The question is at which share of As replaced by N the bulk modulus of InAs (zinc blende) comes to 79.39 GPa, within 4.00 GPa. The runs use PET-OMAD-S in UPET. Calculations can be done at 0, 25, 50, 75 and 100 % and at no other setting.

At 0 %, the first run gives 54.21 GPa.
The first run used a setting at one end of the range. Its value was too low. Only settings on one side remain. The next run uses 50 %. It gives 81.86 GPa.
The result is close enough to the target. No further run is needed.